Films that contain nickel: selection by maximum atomic spin moment

Among 11 films that contain nickel, a crystal with a maximum atomic spin moment of 3.02 μB, to within 0.10 μB, was sought. Candidates were calculated one after another with PBE, using FLEUR. The following table records the density of states near the Fermi level of the candidates, taken from calculations made earlier.

\begin{tabular}{lrrr}
\hline
candidate & crystal structure & film & DOS within 0.2 eV of the Fermi level (states/eV per atom) \\
\hline
Fe2Co3Ni3(111) & – & 8 Å, Co at the surface & 1.0 \\
InNi3(111) & Cu3Au type & 8.6 Å & 1.1 \\
Fe4Ni(001) & – & 7 Å, Fe at the surface & 1.3 \\
Fe2NiCu(110) & P4/mmm & 7.1 Å & 0.8 \\
FeNi3(111) & Cu3Au type & 6.1 Å & 0.9 \\
Mn2NiAu(110) & P4/mmm & 6.3 Å & 0.6 \\
CoNi(111) & – & 8 Å, Ni at the surface & 1.4 \\
CoNi3PtRu(100) & – & 13 Å, Ru at the surface & 1.4 \\
Fe2NiRu2(001) & – & 7 Å, Ru at the surface & 1.6 \\
Ni2AuIr(110) & Pmmm & 8.7 Å & 1.5 \\
FeCo2Ni2Pd(001) & – & 12 Å, Pd at the surface & 1.0 \\
\hline
\end{tabular}

The choice of candidates was guided by earlier results for films that contain nickel, in which the maximum atomic spin moment was mostly smaller where the density of states near the Fermi level was higher.

The search began with CoNi3PtRu(100), which gave a maximum atomic spin moment of 2.01 μB. As the value fell short of the target, the next candidate was Fe2Co3Ni3(111), whose density of states near the Fermi level was lower at 1.0 states/eV per atom. The result was 2.83 μB. A linear estimate based on the last two results gave a density of states near the Fermi level of about 0.9 states/eV per atom. The candidate FeNi3(111), with 0.9 states/eV per atom, was closest and resulted in 3.00 μB. With this result the search was complete, as the crystal met the target.